We look for the biaxial strain in the (001) plane that brings the volume per atom of NiCu (Pmmn) to 11.26 Å³, within 0.02 Å³, using MEAM calculations in LAMMPS 22 Jul 2025. We can compute the crystal only at -0.75, 0, +0.75 and +1.5 %.

The first run, at 0 %, gives 11.36 Å³.

The value so far is too high. Since stretching a crystal usually gives it more volume, the next run moves to -0.75 %, which gives 11.26 Å³. This one is within the tolerance, and the search finishes.